## Tuning the band gap of Si3Ge (R3m) by thickness of a hydrogen-capped film with (11-20) faces

Search for the thickness of a hydrogen-capped film with (11-20) faces that brings the band gap of Si3Ge (R3m) to 2.03 eV, within 0.07 eV, using PBEsol calculations in the unnamed code. The available settings are 3.9, 7.8, 11.6 and 15.5 Å. No runs are possible between or beyond them.

Began at 15.5 Å and got 0.71 eV. A value below the target at the end of the range leaves only one direction open. The run with 11.6 Å comes next and gives 0.82 eV. Moving on in the same direction to 7.8 Å, since the last step fell short, gives 1.09 eV. Still short of the target after the last step, so further in the same direction, to 3.9 Å. Result: 2.05 eV. That meets the target of 2.03 eV within tolerance. No further runs needed.

The runs, tabulated in the order they were performed:

| thickness (Å) | band gap (eV) |
|---|---|
| 15.5 | 0.71 |
| 11.6 | 0.82 |
| 7.8 | 1.09 |
| 3.9 | 2.05 |